**Crystals that contain bismuth screened for a given elastic constant C12**

Among 10 crystals that contain bismuth, one with an elastic constant C12 of 187.11 GPa, within 3.00 GPa, was sought. Each candidate was calculated in turn with PBE in VASP 6.6.1. For each candidate the volume per atom was known from earlier calculations, as listed in the following table.

```
candidate	volume per atom (Å³)
GaBi (zinc blende)	33.58
LaBi (rock salt)	36.86
Ba2TaBiO6 (Fm-3m)	16.40
RuBiO3 (R3c)	12.35
Bi2SeO2 (I4/mmm)	19.13
YBi (rock salt)	31.70
Li2NbBiO6 (R-3)	11.58
Al4Bi2SbP (P3m1)	29.04
AlWBi (I4mm)	18.94
NaLaBiI (P4/mmm)	36.24
```

Among crystals that contain bismuth, earlier results had shown that the elastic constant C12 was mostly lower where the volume per atom was larger. The candidates were picked with this in mind.

The first candidate was Bi2SeO2, with an elastic constant C12 of 67.57 GPa. The value was below the target. A smaller volume per atom was needed, and RuBiO3, at 12.35 Å³, gave 187.30 GPa. This crystal met the target within the tolerance, so the search ended here.